Which of 10 crystals of space group R3m that contain phosphorus reaches a maximum zone-centre phonon frequency without LO shift of 440 cm⁻¹ within 6 cm⁻¹? We answer this by calculating each candidate in turn with PBE in VASP.

The table below lists the bulk modulus of every candidate from earlier calculations.

| candidate | bulk modulus (GPa) |
|---|---|
| RbScPBr | 33 |
| AlGaSbP | 61 |
| HfZnP2 | 63 |
| Al5As4P | 70 |
| Ga7As2P5 | 72 |
| BaYbPBr | 31 |
| Al3Ga2AsP4 | 77 |
| Al5SbAs3P | 65 |
| Ga2In3As3P2 | 56 |
| KScPBr | 34 |

The search draws on earlier results for crystals of space group R3m that contain phosphorus, in which the maximum zone-centre phonon frequency without LO shift is mostly higher where the bulk modulus is higher.

1. Our first calculation, on Ga7As2P5, returns 370 cm⁻¹.
2. Too low. The next candidate, Al3Ga2AsP4, has a higher bulk modulus (77 GPa) and yields 438 cm⁻¹.

This crystal meets 440 cm⁻¹, and the search concludes.